**Searching crystals of three elements for a given density**

Aim: among 8 crystals of three elements, find one with a density of 5.542 g/cm³, within 0.200 g/cm³. Candidates are calculated one by one with optB86b-vdW in VASP.

The mean atomic mass of each candidate is already known and is listed below.

| candidate | mean atomic mass (u) |
|---|---|
| AuPtSn2 (P-3m1) | 157 |
| GaHgTe2 (I4/mcm) | 131 |
| ZrTiSi2 (P2/m) | 49 |
| Al2RhOs (Heusler) | 87 |
| NaHF2 (R-3m) | 15 |
| SnSeS (P3m1) | 77 |
| CaZn2Sb2 (P-3m1) | 83 |
| Zr3C2N (P-3m1) | 52 |

Among crystals of three elements, a higher mean atomic mass has mostly gone with a higher density in earlier results. The search uses this as a guide, within crystals of three elements.

First candidate: SnSeS. It gives 5.166 g/cm³. Below the target, so the search moves to a higher mean atomic mass. Al2RhOs, with 87 u, gives 10.696 g/cm³. A straight line through the two latest results meets the target at a mean atomic mass of about 78 u. CaZn2Sb2 (83 u) is the nearest still untried, and it gives 5.412 g/cm³. The crystal matches the target of 5.542 g/cm³, so no further crystals need checking.